Among 10 films with (110) faces that contain tungsten, we look for one with a surface energy of 3.26 J/m², within 0.05 J/m², calculating the surface energy with PET-OMAD-S in UPET for one candidate at a time.

Earlier calculations give the mean nearest-neighbour distance for every candidate, as summarised in the following table.

```
candidate	crystal structure	film	mean nearest-neighbour distance (Å)
NbW4(110)	I4/mmm	6.7 Å	2.67
WSi2(110)	I4/mmm	4.6 Å	2.52
TaWMo(110)	I4mm	4.5 Å	2.57
WSiGe(110)	I4mm	9.2 Å	2.56
Ti5Ru4W(110)	P4/mmm	8.6 Å	2.57
W4Mo3(110)	I4/mmm	4.4 Å	2.58
WMoSi2Ge2(110)	P4mm	4.6 Å	2.53
W(110)	bcc	13.5 Å	2.69
WMoSi4(110)	P4/mmm	9.1 Å	2.53
WMo6(110)	C2/m	4.3 Å	2.46
```

We are guided by earlier results for films with (110) faces that contain tungsten, in which a larger mean nearest-neighbour distance mostly came with a higher surface energy.

First in line is WMoSi2Ge2(110). Its surface energy is 1.91 J/m². The value lies below the target, so we move to W(110), whose larger mean nearest-neighbour distance of 2.69 Å should help. It gives 3.48 J/m². A straight line through the last two results puts the target at a mean nearest-neighbour distance of about 2.67 Å. Of the candidates left, NbW4(110) comes nearest, with 2.67 Å, and it gives 3.28 J/m². The result falls within the tolerance, so this is the crystal the search was after.